Finding the biaxial strain in the (0001) plane that gives K4CrPtF12 (R-3m) a wanted volume per atom

For K4CrPtF12 (R-3m), we search for the biaxial strain in the (0001) plane that yields a volume per atom of 17.573 Å³, allowing a deviation of 0.020 Å³. Each trial is a calculation with MACE-MPA-0 in MACE. Runs can be made at 0, +0.5, +1 and +1.5 %, but not at values in between or beyond these.

At +0.5 %, the initial run gives a value of 17.708 Å³.

The result up to this point is too high. It is known that stretching a crystal usually gives it more volume, so the setting has to be shifted accordingly, and with 0 % the calculation gives 17.580 Å³. Since this is within the tolerance, no further runs are needed, and the search ends after two runs.